### Finding the biaxial strain in the (0001) plane that gives HfTiC (R3m) a chosen density

At which biaxial strain in the (0001) plane does the density of HfTiC (R3m) come to 8.78 g/cm³, within 0.01 g/cm³? We answer this with PBE calculations in VASP 6.6.1. The search is limited to the settings -1, -0.5, 0, +0.5 and +1 %.

At -1 %, the first run yields 9.02 g/cm³.
The value so far is too high. We know that stretching a crystal usually lowers its density. The next setting is therefore 0 %. It gives 8.90 g/cm³.
Draw a straight line through the last two points. It meets the target near +1.00 %. At +1 %, the closest setting, we get 8.77 g/cm³.
The result is close enough to 8.78 g/cm³. No further run is needed.